The question is which of 12 crystals of space group Cm has a Debye temperature of 377 K, within 10 K. The Debye temperature is calculated with SevenNet-0+D3(BJ) in SevenNet 0.13.0, one candidate at a time. Below is the mean atomic mass of each candidate, which is already known.

| candidate | mean atomic mass (u) |
|---|---|
| AlIn6As6P | 85.46 |
| ScGa2InO6 | 39.52 |
| TaNbGa2O8 | 45.11 |
| Sb4Te5Se | 120.40 |
| Al2GaInO6 | 33.45 |
| MgZnCdO3 | 41.68 |
| Ge4SN4O | 39.46 |
| AlIn2AsN2 | 59.93 |
| Sc2AlGaO6 | 28.26 |
| Zn3CdO4 | 46.57 |
| Li3PSe3S | 40.10 |
| Al2In4AsPN4 | 56.26 |

In earlier results for crystals of space group Cm, the Debye temperature was mostly lower where the mean atomic mass was higher. I took this as the guide for the search.

For AlIn2AsN2, the first candidate, the result is 263 K.

The result is below the target, so I took Ge4SN4O, with a lower mean atomic mass of 39.46 u. It gives 433 K.

The linear estimate from the last two results is a mean atomic mass of about 46.20 u. The closest remaining candidate is Zn3CdO4, at 46.57 u, giving 323 K.

A linear estimate through the last two results puts the mean atomic mass at about 43.08 u. The nearest remaining crystal, MgZnCdO3 at 41.68 u, gives 344 K.

Since the value is too low, the next choice is ScGa2InO6, whose mean atomic mass is lower at 39.52 u. The result is 371 K.

This crystal is the one being sought, so the search ends after five runs.